At which share of Se replaced by Cl does the lattice parameter c of Bi2Se3 (R-3m) reach 29.1718 Å, within 0.0300 Å? To answer this I ran calculations with MACE-MPA-0+D3(BJ) in MACE 0.3.16. As it stands, we can compute results at 0, 4.76, 8.33 and 16.67 % and at no other settings.

I began at 4.76 %, which gave 28.7821 Å.

The result is too low, but a single run cannot indicate the direction. A second run at 16.67 % gave 29.1910 Å.

With this result the target is met within the tolerance, after two runs.